Which of 10 crystals of space group Imm2 has a minimum optical phonon frequency of 48.7 cm⁻¹, within 3.0 cm⁻¹? To answer this, we calculate the minimum optical phonon frequency of one candidate after another with GFN1-xTB in tblite.

The table below lists the mean nearest-neighbour distance of the candidates, as obtained in earlier calculations.

| candidate | mean nearest-neighbour distance (Å) |
|---|---|
| Al3GaInP5 | 2.4263 |
| In5As2P3 | 2.5880 |
| AlGa2P3 | 2.4055 |
| Ga3In2As5 | 2.4723 |
| Al2GaAsP2 | 2.3979 |
| Al7As2P3N2 | 2.2520 |
| Al6GaAs6N | 2.3359 |
| Si3Ge5Sn2 | 2.4702 |
| B5SbP4 | 1.9935 |
| Si2Sn | 2.4469 |

The choice is guided by a tendency seen in earlier results for crystals of space group Imm2: a larger mean nearest-neighbour distance mostly goes with a lower minimum optical phonon frequency. Starting with B5SbP4, we obtain 120.2 cm⁻¹. Since the value is too high, the next candidate should have a larger mean nearest-neighbour distance. We choose Al6GaAs6N (2.3359 Å), which gives 36.8 cm⁻¹. The last two results suggest, on a straight line, a mean nearest-neighbour distance of about 2.2870 Å. We therefore calculate Al7As2P3N2, whose mean nearest-neighbour distance of 2.2520 Å is the closest remaining, and obtain 47.2 cm⁻¹. The value is within the tolerance of the target, and this crystal is the one sought.